### Finding the strain along [001] under uniaxial stress that gives CoRu7 (P4/mmm) the wanted volume per atom

At what strain along [001] under uniaxial stress does CoRu7 (P4/mmm) reach a volume per atom of 13.078 Å³, within 0.006 Å³? To find out, I run calculations with PBEsol in the unnamed plane-wave code. For reference, the settings that can be run are -0.8, 0, +0.8 and +1.6 %. Values in between cannot be computed directly.

The first run, at 0 %, gives 12.992 Å³.
The value so far is too low. Since stretching a crystal usually gives it more volume, the next run moves to +0.8 %, which gives 13.033 Å³.
Linearly, the last two runs point to about +1.68 %. The run at +1.6 %, as close as the settings allow, gives 13.075 Å³.
With this result inside the tolerance, the search is complete after three runs.